PET-OMAD-S calculations in UPET are used to find the pressure that gives Ge (diamond) a longitudinal speed of sound of 4.88 km/s. A result within 0.02 km/s counts as a match. Only 0, 1.5, 3, 4.5 and 6 GPa can be used as settings.

First run: 4.79 km/s at 1.5 GPa. The result is too low. With only one point, the direction is unknown. A second run at 3 GPa gives 4.87 km/s. This is within the tolerance of the target. The search ends.